We searched among 8 crystals of four elements for one with an effective electron mass of 0.151 mₑ, within 0.005 mₑ, calculating the effective electron mass with HSEsol in the unnamed plane-wave code for one candidate at a time. Earlier calculations provide the band gap for each candidate, and these values are collected in the following table.

| candidate | structure | band gap (eV) |
|---|---|---|
| LiAl2AgTe4 | I-4 | 2.8 |
| ZnGaCuS3 | Cm | 1.8 |
| Ga2Cu2Se3S | C2 | 1.6 |
| LiAl2AgSe4 | I-4 | 3.1 |
| GaCuSeS | Cc | 1.8 |
| MgZnGe2As4 | I-4 | 1.2 |
| LiAl2AgS4 | I-4 | 3.9 |
| Ga2Cu2SeS3 | C2 | 2.0 |

Since earlier results for crystals of four elements show that a larger effective electron mass is mostly found where the band gap is larger, the search was directed accordingly.

The first candidate, Ga2Cu2Se3S, gives an effective electron mass of 0.131 mₑ.

The value falls short of the target, and we therefore selected GaCuSeS, whose band gap of 1.8 eV is larger. Its calculation gives 0.150 mₑ.

With agreement within the tolerance, this crystal is the one sought, found after two runs.